The question is which strain along [110] under uniaxial stress gives ZrAg (P4/nmm) a Fermi velocity of 4.795 ×10⁵ m/s, to within 0.010 ×10⁵ m/s. I answered it with LDA calculations in SIESTA 5.4.2. Runs are only available at 0, +1.2, +2.4 and +3.6 %.

A first run at +1.2 % gives 4.861 ×10⁵ m/s. Too high, but one run can't show which way to move. A second run at +3.6 %: 4.741 ×10⁵ m/s. A linear estimate from the last two runs points to about +2.5 %, so I ran the nearest setting, +2.4 %: 4.797 ×10⁵ m/s. That meets the target of 4.795 ×10⁵ m/s within the tolerance, so no further runs are needed.